At which share of Ca replaced by Sr does the lattice parameter a of CaGaGeH (P3m1) reach 4.105 Å, give or take 0.006 Å? Calculations with SevenNet-0+D3(BJ) in SevenNet can answer that. Only 0, 33.3, 66.7 and 100 % are available as settings for the runs.

A first calculation at 100 % yields 4.220 Å.

The opening run sat at one end of the range of settings, and its value was too high. With only one direction left to explore, we move to 66.7 %, which produces 4.177 Å.

A straight line through the last two runs reaches the target at about 11 %. The nearest available setting is 0 %, which gives 4.108 Å.

With this result inside the tolerance, the search is complete after three runs.

The table below lists every run described above, in the order in which they were made.

```
share replaced (%)	a (Å)
100	4.220
66.7	4.177
0	4.108
```